At which biaxial strain in the (0001) plane does the volume per atom of ScAlMgO4 (R3m) reach 10.861 Å³, within 0.008 Å³? We answered this with calculations using rigid-ion Morse in LAMMPS. The available runs are restricted to 0, +0.5, +1 and +1.5 %, and intermediate settings were not computed.

The search began at 0 %, where the value is 10.755 Å³. It is known that stretching a crystal usually gives it more volume. As the value so far is too low, the search turned to +1 %, where the result was 10.866 Å³. This lies within the tolerance around the target of 10.861 Å³, so the search ends after two runs.